Searching crystals of two elements for a target bulk modulus

This search targets a bulk modulus of 229.6 GPa (within 6.0 GPa) among 10 crystals of two elements. I calculate candidates one by one with HSE06 in VASP 6.6.1. I start from the volume per atom values of the candidates, known from earlier calculations and collected in the following table.

```
candidate       volume per atom (Å³)
MgS (wurtzite)                  22.6
ZnO (wurtzite)                  12.0
SiSn (P6_3mc)                   27.0
SiO2 (I-42d)                    15.5
Ta2O5 (C2/m)                    18.0
CdS (wurtzite)                  25.6
SiC (P6_3mc)                    10.3
Bi2O3 (P-3m1)                   15.2
GaN (wurtzite)                  11.4
AlN (wurtzite)                  10.4
```

Since earlier results for crystals of two elements mostly pair a larger volume per atom with a lower bulk modulus, I use the volume per atom to pick which candidate to try. I start with SiSn, whose bulk modulus comes out as 65.4 GPa. With the result below the target, I move to ZnO, whose volume per atom of 12.0 Å³ is smaller. The calculation gives 144.8 GPa. Since the value is too low, the next candidate should have a smaller volume per atom. I take SiC (10.3 Å³), which yields 233.2 GPa. SiC reaches the target with 233.2 GPa, after three runs in total.